Which thickness of a film with (010) faces gives W2Mo (Fmmm) a density of states near the Fermi level of 0.88 states/eV per atom, within 0.01 states/eV per atom? This is determined with PBEsol in Quantum ESPRESSO 7.5. No settings other than 4.5, 6.7, 8.9 and 11.1 Å are available for runs.

Starting at 8.9 Å gives 0.84 states/eV per atom.

Too low, with no direction known from one run. A second run at 4.5 Å yields 0.97 states/eV per atom.

Between 4.5 Å and 8.9 Å the target is crossed. The run at 6.7 Å gives 0.88 states/eV per atom.

That is close enough to the target, so the search stops here.